The aim is to find, among 13 crystals that contain gold, one whose density comes to 14.67 g/cm³, within 0.30 g/cm³. I ran PET-OMat-S in UPET 0.3.1 for one candidate at a time.

For all candidates the mean atomic mass was known beforehand, as listed here.

```
candidate   structure  mean atomic mass (u)
AuPd2       CdI2 type                 136.6
CoNiAuSn         Pmmm                 108.3
Cu2AuI3          P3m1                 117.5
In2Au2PdSb        R3m                 142.0
ZrInFeAu         P4mm                 114.7
Tl3Au           Pm-3n                 202.5
AlAgAu4         P-6m2                 153.8
Mn2NiAuAs2        R3m                  85.9
NiAuSn8          C222                 120.5
Na3AuBr4       I4/mmm                  73.2
AuPb        NiAs type                 202.1
NiAuGe2        Pmn2_1                 100.2
ZrAu        CsCl type                 144.1
```

Earlier results show that, among crystals that contain gold, a higher mean atomic mass mostly goes with a higher density. This guided which candidate I tried next.

First I calculated ZrInFeAu and got 10.21 g/cm³.

Too low. I picked AlAgAu4 next, with a higher mean atomic mass of 153.8 u, and obtained 14.53 g/cm³.

The value is close enough to 14.67 g/cm³, so this crystal is the one I wanted, found after two runs.